### Matching a wanted band gap within a set of crystals of 5 elements

The target is a band gap of 3.219 eV, within 0.090 eV, and the candidates are 13 crystals of 5 elements. Calculations with HSE06+D3(BJ) in the unnamed code are run for one of them at a time.

The table below gives the volume per atom of the candidates, as found in earlier calculations.

```
candidate               volume per atom (Å³)
CuH12C4N20Cl2 (P4nc)                    10.1
CuH12C4I2N20 (P4nc)                     12.2
Te2H3C4NO (P-1)                         13.9
HgH4C3Br2N (P-1)                        15.2
PH2C8OF3 (P-1)                          12.1
CuH12C4Br2N20 (P4nc)                    10.7
PH2C8SF3 (P-1)                          12.5
As2H2C9S2Cl2 (P-1)                      15.6
HgH4C3NF2 (P-1)                         10.0
HC5SIO (P2_1/c)                         16.1
PH2SeC8F3 (P-1)                         12.8
ZnH10C10Br4N2 (P2_1/c)                  13.5
H5C9SClO (P-1)                          11.1
```

We are guided by earlier results for crystals of 5 elements, in which those with a larger volume per atom mostly show a smaller band gap.

The first candidate is HgH4C3NF2, and its band gap comes out as 3.958 eV.

Too high. The next candidate, CuH12C4Br2N20, has a larger volume per atom of 10.7 Å³ and gives 3.276 eV.

This is the crystal we were looking for, and the search ends here.